## Finding the pressure at which MgAg2 (Cmcm) reaches a target density

Calculations with PBEsol in VASP 6.6.1 are used to find the pressure at which the density of MgAg2 (Cmcm) equals 8.58 g/cm³ to within 0.04 g/cm³. Only the settings 0, 4, 8 and 12 GPa were available for the runs.

A first run is made at 4 GPa and gives 8.04 g/cm³. It is known that pressure raises the density. With the present value too low, the next run therefore uses 12 GPa, which yields 8.57 g/cm³. Here the tolerance is met, and the search stops after two runs in total.